The question was at which biaxial strain in the plane normal to [001] the band gap of AgI (wurtzite) reaches 1.14 eV, to within 0.01 eV. I've tried to answer it with PBEsol calculations in the unnamed plane-wave code. The calculations can only be run at -3.74, -1.53, -0.27, 0 and +0.44 %.

A first calculation at 0 % came out at 1.23 eV. Since the result is above the target and one run says nothing about the direction, I ran a second calculation at -0.27 %, which came to 1.22 eV. Fitting a straight line to the last two runs points to about -2.43 %. The run at -1.53 %, as close to that as the settings allow, gave 1.20 eV.

Still short of the target, though heading the right way, so I pushed on to -3.74 % and got 1.13 eV. That falls within the tolerance, so no further runs were needed. Interpolating between the runs, exactly 1.14 eV would be reached at about -3.424 %.

In case it's useful, here is the full set of runs, in the order they were done.

```
strain (%)	band gap (eV)
0	1.23
-0.27	1.22
-1.53	1.20
-3.74	1.13
```